At which pressure does the mean nearest-neighbour distance of Ge (diamond) reach 2.4104 Å, within 0.0040 Å? Calculations with Tersoff in LAMMPS answer this. Calculations are available only at 0, 2, 4 and 8 GPa.

The first result, at 0 GPa, is 2.4495 Å. The value so far is too high. Since pressure usually brings the atoms closer together, the next setting is 2 GPa, which gives 2.4291 Å. By a straight line through the last two points the target lies at about 3.8 GPa. The run at 4 GPa, nearest to it, gives 2.4109 Å. That is close enough to 2.4104 Å. The search needed three runs in all.